For Li2Se (antifluorite), we looked for the thickness of a film with (111) faces at which the mean nearest-neighbour distance was 2.5698 Å, give or take 0.0010 Å. We ran PET-MAD-S 1.6 in UPET 0.3.1 at one setting after another. We could only run calculations at 3.4, 6.9, 10.3 and 13.7 Å, so we limited the search to these settings.

We started at 3.4 Å and got 2.5449 Å. We had started at one end of the range, and the result there was already too low. Because no setting lay further out on that side, the search could only continue in the other direction. The next run used 10.3 Å and returned 2.5634 Å. We had moved the right way but not far enough. The next run, further on at 13.7 Å, gave 2.5701 Å. That result fell within the tolerance of the target, and we ended the search after three runs.

The runs described so far are gathered in the following table, in the order in which they were done.

| thickness (Å) | mean nearest-neighbour distance (Å) |
|---|---|
| 3.4 | 2.5449 |
| 10.3 | 2.5634 |
| 13.7 | 2.5701 |